Searching over the biaxial strain in the (0001) plane for a wanted maximum zone-centre phonon frequency without LO shift of ZrSe2 (CdI2 type)

Here we search for the biaxial strain in the (0001) plane that gives ZrSe2 (CdI2 type) a maximum zone-centre phonon frequency without LO shift of 253.4 cm⁻¹, to within 0.9 cm⁻¹. The calculations are done with PBE+D3(BJ), using VASP. We cannot choose any setting we like here. The only ones we can run are -1.5, -0.75, 0, +0.75 and +1.5 %.

The search starts at 0 %, where the result is 248.5 cm⁻¹.

The value is below the target. With only one result, we do not yet know which direction raises it, so we try -1.5 % next and get 256.6 cm⁻¹.

A linear estimate from the last two runs puts the target at about -0.91 %. The nearest setting we can use is -0.75 %, which gives 253.0 cm⁻¹.

We have reached 253.4 cm⁻¹ within the tolerance, and the search ends here.

It helps to see all the runs side by side, so they are summarized below in the order in which they were done.

```
strain (%),"max. phonon at Γ, no LO shift (cm⁻¹)"
0,248.5
-1.5,256.6
-0.75,253.0
```